Our question is simple to state: what pressure brings the mean nearest-neighbour distance of Cd5Se2S3 (R3m) to 2.4886 Å, to within 0.0050 Å? Calculations with Stillinger-Weber in LAMMPS will tell us. Runs are available at 0, 2, 4 and 8 GPa and at no other settings.

We start at 2 GPa and get 2.5158 Å. Our current value is too high. Because pressure usually brings the atoms closer together, the next run uses 4 GPa, and the result is 2.4909 Å. This result is close enough to the target, so the search stops after two runs.